Which thickness of a film with (001) faces gives PbF2 (P2_12_12_1) a minimum direct gap of 5.506 eV? A result within 0.050 eV counts as a hit. Runs are made with HSEsol in VASP 6.6.1. These calculations start from structures relaxed with PBEsol. The calculations can be done only at 4, 8, 12.1 and 16.1 Å.

At 4 Å, the first run gives 6.469 eV. The first run was made at an extreme setting. Its result was too high. That leaves only the settings on one side. The next choice is 12.1 Å, which gives 5.601 eV. The step went in the right direction. It was not large enough. At 16.1 Å we get 5.486 eV. This result matches 5.506 eV within the tolerance. So the search is complete.